**Band gap of LaAlO3 (cubic perovskite) as a function of biaxial strain in the (001) plane**

We want the biaxial strain in the (001) plane that brings the band gap of LaAlO3 (cubic perovskite) to 3.11 eV. A deviation of up to 0.02 eV is accepted. The runs use PBEsol, in Quantum ESPRESSO 7.5. Bear in mind that the runs are limited to -2.25, -1.5, -0.75 and 0 %.

We start at 0 %. The result is 3.43 eV. Starting at an extreme setting gave a value that was too high. Only one direction is now open. The next run uses -0.75 % and returns 3.28 eV. A straight line through the last two runs reaches the target at about -1.60 %. The nearest setting available is -1.5 %. It gives 3.12 eV. That is close enough to 3.11 eV. The search stops after three runs.

The runs above are summarised in the table that follows, in the order in which they were made.

| strain (%) | band gap (eV) |
|---|---|
| 0 | 3.43 |
| -0.75 | 3.28 |
| -1.5 | 3.12 |